This section describes a search for the biaxial strain in the (001) plane at which the calculated mean nearest-neighbour distance of Al2NiRu (P4/mmm) equals 2.543 Å within 0.003 Å. All runs used PET-OMat-S as implemented in UPET. Runs are available at -3, -1.5, 0, +1.5 and +3 % and at no other settings.

Starting at 0 %, we obtain 2.556 Å.

The value obtained so far is too high. Since stretching a crystal usually moves its atoms apart, the next run was made at −1.5 %, which gives 2.542 Å.

This lies within the tolerance, and the search ends here.